## Searching crystals of space group Pm for a wanted minimum direct gap

Using PBEsol in FLEUR, we calculate the minimum direct gap of 15 crystals of space group Pm one by one until we find a minimum direct gap of 0.763 eV within 0.100 eV. Below is the mean atomic mass of each candidate, known before the search starts.

```
candidate   mean atomic mass (u)
Zn3HgS4                       66
Pb2TeS                       144
ZnSnO2                        54
Cd4SeS3                       78
Sc4AlInN6                     34
GaAl3N4                       26
LaBrCl2                       72
Pb6Te2Se3S                   147
Y3Sc2InN6                     46
Cd3HgSeS3                     89
ScGa2InN4                     44
Zn4SeS3                       55
ScAl2InN4                     34
Mg2ZnCdO4                     36
Ga2In2AsP3                    67
```

Earlier results for crystals of space group Pm show that those with a higher mean atomic mass mostly have a smaller minimum direct gap. We use this to decide which candidate to try next.

The first calculation, for GaAl3N4, gives 3.492 eV. That is too high, so the next candidate has a higher mean atomic mass: Pb6Te2Se3S, with 147 u. It gives 0.320 eV. Fitting a straight line to the last two results points to a mean atomic mass of about 130 u. The nearest candidate left is Pb2TeS with 144 u, and we find 0.445 eV. The result is below target, so Cd3HgSeS3, with a lower mean atomic mass of 89 u, is next. It gives 0.352 eV. For Cd3HgSeS3 the rule of thumb fails, since its result lies further from the target. Other factors besides the mean atomic mass matter, and the search continues. As the value falls short of the target, the next candidate is chosen with a lower mean atomic mass. This is LaBrCl2 (72 u), which yields 3.579 eV. From the last two results, a linear estimate gives a mean atomic mass of about 87 u. Among the crystals not yet calculated, Cd4SeS3 is closest with 78 u. Its result is 0.848 eV. That makes it the crystal we set out to find.